Search for a target minimum optical phonon frequency among crystals of space group Cm

The aim is to find, among 8 crystals of space group Cm, a crystal whose minimum optical phonon frequency equals 107 cm⁻¹ to within 5 cm⁻¹. Candidates are evaluated successively by PBE+D3(BJ) calculations with GPAW 26.7.0. The following table gives the mean nearest-neighbour distance of the candidates, taken from previous calculations.

<table>
<tr><th>candidate</th><th>mean nearest-neighbour distance (Å)</th></tr>
<tr><td>AlInS3</td><td>2.40</td></tr>
<tr><td>NbBr2Cl2</td><td>2.44</td></tr>
<tr><td>Mo3SeS5</td><td>2.41</td></tr>
<tr><td>Bi2I5Br</td><td>3.02</td></tr>
<tr><td>HfPtSe3S</td><td>2.51</td></tr>
<tr><td>WMoO4</td><td>2.03</td></tr>
<tr><td>GaIn3Se4</td><td>2.59</td></tr>
<tr><td>Ga4SeS3</td><td>2.38</td></tr>
</table>

As earlier results for crystals of space group Cm show, candidates whose mean nearest-neighbour distance is larger usually have a minimum optical phonon frequency that is lower. The search is steered by this trend. For the first candidate, GaIn3Se4, the calculation yields 41 cm⁻¹. The result being too low, the search proceeds to AlInS3, whose mean nearest-neighbour distance of 2.40 Å is smaller. It returns 44 cm⁻¹. This result is too low, so a crystal with a smaller mean nearest-neighbour distance is chosen next: WMoO4, with a mean nearest-neighbour distance of 2.03 Å. It gives 192 cm⁻¹. The result being too high, the search proceeds to Ga4SeS3, whose mean nearest-neighbour distance of 2.38 Å is larger. It returns 65 cm⁻¹. The search thus closes without a result. Within the framework of the guiding rule, the results indicate that the wanted crystal should have a mean nearest-neighbour distance from 2.03 Å to 2.38 Å, a range that contains none of the untried candidates. The closest result, obtained for Ga4SeS3, was 65 cm⁻¹.